**AlRu (CsCl type): in-plane stress controlled by biaxial strain in the (110) plane**

For AlRu (CsCl type), the biaxial strain in the (110) plane is sought at which the in-plane stress comes to -3.222 GPa (within 0.700 GPa). The runs use LDA in VASP 6.6.1. Only the settings -1.5, -0.75, +0.75 and +1.5 % are available for runs.

A first run at -1.5 % yields -7.159 GPa.

The result so far is too low. As more stretching needs more tensile stress, the search moves to -0.75 %, which yields -3.454 GPa. This matches the target of -3.222 GPa within the tolerance, so the search ends after two runs.